Among 12 crystals of space group I-4, we looked for one with a minimum direct gap of 0.588 eV, within 0.100 eV. The minimum direct gap was calculated with PBEsol in GPAW 26.7.0, candidate by candidate.

We started from earlier results. The table gives the formation energy for each candidate.

```
candidate   formation energy (eV/atom)
ZnAg2GeS4                       −0.400
Mg5Te4Se                        −0.893
Al5AsP4                         −0.547
VAlSe4                          −0.498
ZrHfSn2O8                       −2.592
ZrHfTiGeO8                      −2.995
CaIn2Se4                        −0.867
Si9Ge                            0.005
CdAg2SiTe4                      −0.123
TiSiO4                          −2.874
In2HgTe4                        −0.266
AlInHgTe4                       −0.309
```

For crystals of space group I-4, earlier data linked formation energy and minimum direct gap. A higher formation energy mostly came with a smaller minimum direct gap. That guided which candidate we tried.

The first candidate was VAlSe4. Its minimum direct gap came out as 0.747 eV. Above the target. A crystal with a higher formation energy was needed. We took ZnAg2GeS4 (−0.400 eV/atom), which gave 0.807 eV. The value for ZnAg2GeS4 went the wrong way. Formation energy did not explain everything. We kept searching. A result above the target was obtained, so CdAg2SiTe4 was selected, having a higher formation energy of −0.123 eV/atom. The calculation gave 0.525 eV. That result lay within the tolerance. This was the crystal looked for, found after three runs.